### Band gap across crystals that contain gallium: search for a target value

Candidates come from a set of 9 crystals that contain gallium, and G0W0@PBEsol calculations in VASP 6.6.1 give the band gap of each in turn until one reaches 1.576 eV, within 0.200 eV. A relaxation with PBEsol precedes these calculations and supplies the crystal structures.

For all candidates, the mean atomic mass is available beforehand, as listed below.

```
candidate	structure	mean atomic mass (u)
AlGaB2N4	Amm2	21.8
GaBP2	P3m1	35.6
SrGaGeH	P3m1	57.7
AlGa3AsP3	R3m	50.5
AlGaO3	R3c	28.9
AlGaO3	R3	28.9
YAl3Ga2N6	P3m1	32.8
ScGaO3	R3c	32.5
ScAlGaInO6	R3	35.2
```

For crystals that contain gallium, earlier results indicate that the mean atomic mass and the band gap mostly move in opposite directions. The search therefore picks candidates by their mean atomic mass.

First, we calculate GaBP2 and obtain 0.976 eV. This is too low, so the next candidate has a lower mean atomic mass: YAl3Ga2N6, at 32.8 u. It gives 1.544 eV. This meets the target of 1.576 eV, and the search stops after two runs.